### Which of the crystals that contain germanium has the wanted effective hole mass

Which of 12 crystals that contain germanium has an effective hole mass of 2.06 mₑ, within 0.08 mₑ? The effective hole mass is calculated with PBE in VASP 6.6.1, one candidate at a time.

Values of the minimum direct gap for all candidates, known from earlier calculations, are given here.

| candidate | structure | minimum direct gap (eV) |
|---|---|---|
| Si11Ge | Pmm2 | 0.70 |
| TlGeI3 | Cmcm | 1.78 |
| Cs2Ge2Br3Cl3 | P-4m2 | 0.91 |
| Si3Ge | P-3m1 | 0.62 |
| Sc2GeS4 | I-4m2 | 1.04 |
| SiGe3O8 | P3m1 | 2.83 |
| ZrTa2GeO8 | P-4m2 | 0.93 |
| Li2Be2GeS | P4mm | 0.88 |
| WSiGeS6 | P2 | 0.36 |
| Mg2SiGeO6 | Cc | 3.60 |
| Si4GePbN8 | R3m | 0.98 |
| HfGeO4 | Pmn2_1 | 1.86 |

Earlier data on crystals that contain germanium show a tendency that helps here. Those with a larger minimum direct gap mostly also have a larger effective hole mass, and the next candidate is chosen accordingly. The first calculation, for Li2Be2GeS, gives an effective hole mass of 0.48 mₑ. Since the result lies below the target, we turn to a crystal with a larger minimum direct gap. This is HfGeO4, at 1.86 eV, and it gives 1.80 mₑ. Because this is too low, we try SiGe3O8, which has a larger minimum direct gap (2.83 eV), and obtain 2.09 mₑ. With this result the search is complete, and this is the crystal that was looked for.